# Finding the pressure at which Mn3CoSi4 (R3) reaches a target density

At what pressure is the density of Mn3CoSi4 (R3) 6.221 g/cm³, to within 0.010 g/cm³? We find out with PBE calculations in Quantum ESPRESSO 7.5. Runs are possible only at 0, 2, 4 and 8 GPa.

The first run, at 0 GPa, gives 6.161 g/cm³. The value so far is too low. Since pressure raises the density, the next run uses 2 GPa. It gives 6.219 g/cm³. This meets the target of 6.221 g/cm³ within the tolerance, and the search stops.